Out of 11 crystals that contain gallium, which one has a maximum zone-centre phonon frequency without LO shift of 349.07 cm⁻¹, within 20.00 cm⁻¹? We calculate maximum zone-centre phonon frequency without LO shift one candidate at a time with PET-OMat-S+D3(BJ) in UPET. Earlier calculations give us the mean nearest-neighbour distance for each candidate, listed here:

| candidate | structure | mean nearest-neighbour distance (Å) |
|---|---|---|
| GaIn4P5 | Cm | 2.474 |
| GaIn3TeSe3 | P3m1 | 2.659 |
| Ga5AsP4 | I-4 | 2.366 |
| Al2GaSbP2 | P3m1 | 2.404 |
| GaSb3Te4Se2 | Pm | 2.853 |
| GaBPN | P-6m2 | 1.846 |
| GaIn2Sb3 | Cmc2_1 | 2.715 |
| Ga2B2Sb2AsP | Pm | 2.219 |
| GaInS3 | Cmc2_1 | 2.341 |
| YAlGa2N4 | Pm | 1.948 |
| Al4GaAs4P | R3m | 2.425 |

Here's a helpful pattern: among crystals that contain gallium, the mean nearest-neighbour distance and the maximum zone-centre phonon frequency without LO shift tend to move in opposite directions. A larger mean nearest-neighbour distance mostly means a lower maximum zone-centre phonon frequency without LO shift.

We start with Al2GaSbP2, and its maximum zone-centre phonon frequency without LO shift comes out at 431.97 cm⁻¹.

The value being too high, the search turns to GaIn4P5, which has a larger mean nearest-neighbour distance (2.474 Å). Its calculated value is 355.68 cm⁻¹.

So this is the crystal we were looking for.